This search covers 11 tantalum-doped crystals that contain silicon, and the aim is a maximum gap near the Fermi level of 0.54 eV within 0.10 eV. Candidates are calculated one by one with PBEsol in VASP. Listed below is the distance to the site's neighbours of every candidate, as obtained in earlier calculations.

```
candidate,crystal structure,defect,mean distance to neighbours (Å)
Zr2SiGeO8,I-4,"Ta-doped, cell of 24 atoms",2.16
VCoNiSi3,R3m,"Ta-doped, cell of 24 atoms",2.38
TiSiC2,P3m1,"Ta-doped, cell of 48 atoms",2.03
SnSiO4,C222_1,"Ta-doped, cell of 24 atoms",1.85
Si2GeSnO8,Immm,"Ta-doped, cell of 48 atoms",1.99
VCoSi,I-4m2,"Ta-doped, −1% biaxial strain in the (001) plane, cell of 24 atoms",2.37
TiSi2O6,C222,"Ta-doped, cell of 36 atoms",1.90
HfSiC2,R3m,"Ta-doped, cell of 28 atoms",2.04
SiGeO4,Cmmm,"Ta-doped, cell of 24 atoms",1.99
ScNbSi2O8,I-4m2,"Ta-doped, cell of 48 atoms",2.11
Hf2SiSnO8,I-4m2,"Ta-doped, cell of 24 atoms",1.98
```

Among tantalum-doped crystals that contain silicon, a larger distance to the site's neighbours has mostly gone with a smaller maximum gap near the Fermi level in earlier results. The choice of candidates follows this trend.

1. The search opens with Ta-doped TiSi2O6, which gives 3.38 eV.
2. With the result too high, Ta-doped VCoSi is chosen for its larger distance to the site's neighbours of 2.37 Å. It yields 0.48 eV.

Thus the crystal being looked for is found after two runs.